## Finding the pressure at which Cu3Pt (Cu3Au type) reaches the wanted volume per atom

Goal: the pressure at which the volume per atom of Cu3Pt (Cu3Au type) reaches 12.386 Å³, within 0.020 Å³. Calculations with MEAM in LAMMPS 22 Jul 2025 answer this. At present, runs can be done only at 0, 1.5, 3 and 4.5 GPa.

Run 1 at 1.5 GPa gives 12.600 Å³. So far the result is too high, and pressure lowers the volume per atom. The search therefore moves to 4.5 GPa, giving 12.384 Å³. The result meets the target of 12.386 Å³ within tolerance, and the search is complete. Between the runs, linear interpolation places exactly 12.386 Å³ at about 4.47 GPa.